We search 11 crystals of space group P4/mmm that contain carbon for one whose Fermi velocity equals 3.718 ×10⁵ m/s within 0.200 ×10⁵ m/s. Each candidate requires a calculation with PBE, carried out in VASP. Earlier calculations give the mean nearest-neighbour distance for each candidate, as shown below.

```
candidate  mean nearest-neighbour distance (Å)
HfMoC2                                  2.2339
In2CO                                   2.3309
V2PC                                    2.2538
V2BC                                    2.1013
ZrTaC2                                  2.2824
ZrNbC2                                  2.2855
Hf2CN                                   2.2946
TaNbC2                                  2.2460
HfNbC2                                  2.2746
ZrVC2                                   2.2095
NbVSiC                                  2.3091
```

In earlier results for crystals of space group P4/mmm that contain carbon, the mean nearest-neighbour distance and the Fermi velocity mostly rise together: a larger mean nearest-neighbour distance goes with a higher Fermi velocity. This is used to select the next candidate.

The calculation for HfMoC2, the first candidate, yields 6.489 ×10⁵ m/s.

This is too high, so a crystal with a smaller mean nearest-neighbour distance is chosen next: V2BC, with a mean nearest-neighbour distance of 2.1013 Å. It gives 3.663 ×10⁵ m/s.

With this value the target of 3.718 ×10⁵ m/s is met within the tolerance, and this crystal is taken as the one sought.